Among 13 crystals that contain niobium, one was sought whose density came to 6.5 g/cm³, to within 0.4 g/cm³. The candidates were calculated one by one with MACE-MPA-0, using MACE. For every candidate, the mean atomic mass had been known beforehand. The values are given below.

| candidate | structure | mean atomic mass (u) |
|---|---|---|
| TiNb2Co7Mo3 | R3m | 71.85 |
| Nb4V2C3 | C2/m | 56.62 |
| Nb2SiC | Pmmn | 56.48 |
| Hf5NbN6 | P-3m1 | 89.12 |
| Sr4ScNbS8 | C2/m | 53.20 |
| Zr2Hf4NbN7 | C2/m | 77.67 |
| Nb6W | Fmmm | 105.90 |
| CsNbO3 | cubic perovskite | 54.76 |
| Ti2NbO6 | C222 | 31.63 |
| ZrNb2WN4 | Cm | 64.61 |
| ZrTaNb2N4 | P3m1 | 64.25 |
| NbW | P2_1/m | 138.37 |
| HfNb3Si3Ge | Pm | 76.76 |

Previous results had indicated that, among crystals that contain niobium, a higher mean atomic mass usually meant a higher density, and candidates were chosen with this in view.

The first crystal calculated was ZrTaNb2N4. Its density came out at 9.6 g/cm³.

This was too high, so a crystal with a lower mean atomic mass was taken next: Ti2NbO6, whose mean atomic mass was 31.63 u. It gave 2.4 g/cm³.

A linear estimate from the last two results placed the target near a mean atomic mass of 50.21 u. The closest remaining candidate was Sr4ScNbS8, with 53.20 u, which gave 3.4 g/cm³.

As the value was below the target, Nb4V2C3 was calculated next, having a higher mean atomic mass, 56.62 u. It gave 7.1 g/cm³.

As the value was above the target, CsNbO3 was calculated next, having a lower mean atomic mass, 54.76 u. It gave 6.2 g/cm³.

With this, the crystal in question had been found, and the search concluded.